## Finding the share of W replaced by Cr at which WMo2 (CdI2 type) reaches a target lattice parameter c

This search varies the share of W replaced by Cr for WMo2 (CdI2 type) until its lattice parameter c comes within 0.0010 Å of 2.7012 Å. Each run uses PBEsol in VASP. Runs are possible only at 0, 11.11, 16.67 and 25 %.

A run at 16.67 % opens the search with 2.7088 Å. This exceeds the target, but one result cannot say which way to move. A second run at 25 % gives 2.7017 Å. The result is close enough to the target of 2.7012 Å. The search stops here.